# Adjustment of shear strain between [11-20] and [0001] to reach a chosen mean nearest-neighbour distance for TiTa2AlC2 (P3m1)

For TiTa2AlC2 (P3m1), the shear strain between [11-20] and [0001] is sought at which the mean nearest-neighbour distance comes to 2.2492 Å, with a tolerance of 0.0010 Å. Each run uses PBEsol as implemented in VASP 6.6.1. The available runs are restricted to the settings 0, +1.12, +2.25 and +3.38 %.

At 0 %, the first run yields 2.2578 Å.
Because the initial run was made at the extreme setting and its value was too high, the search could continue in one direction only. At +1.12 % the value is 2.2499 Å.
The result agrees with the target of 2.2492 Å within the tolerance, so no further run is needed.